## Setting the band gap of ZrO2 (I4_1/amd) by adjusting the thickness of a film with (001) faces

Using Quantum ESPRESSO at the PBE level, I search for the thickness of a film with (001) faces that brings the band gap of ZrO2 (I4_1/amd) to 3.252 eV, with a tolerance of 0.008 eV. The settings available to me were 8.1, 10.8, 13.5 and 16.2 Å, and I have no results in between.

The initial run at 13.5 Å gives a value of 3.105 eV. Since the result is too low and one run does not indicate the direction, I add a run at 10.8 Å, which gives 3.155 eV.

Since the previous step went the right way but not far enough, the next run is at 8.1 Å. The result is 3.254 eV. The result agrees with 3.252 eV within the tolerance, which concluded the search. In total I made three runs.